Task: find the biaxial strain in the (001) plane that brings the minimum direct gap of ZnS (zinc blende) to 1.87 eV. The result may deviate by 0.01 eV. We compute with PBE in CP2K. The available settings are 0, +0.8, +1.6 and +2.4 %. No others can be used.

The search begins at 0 %. This gives 1.94 eV.
An extreme setting was tried first. The value there is too high. Only one direction is left open. Setting +1.6 % is run next. It yields 1.81 eV.
The linear estimate from the last two runs is about +0.86 %. We run the nearest setting, +0.8 %. The result is 1.87 eV.
The target of 1.87 eV is met within the tolerance. The search stops here.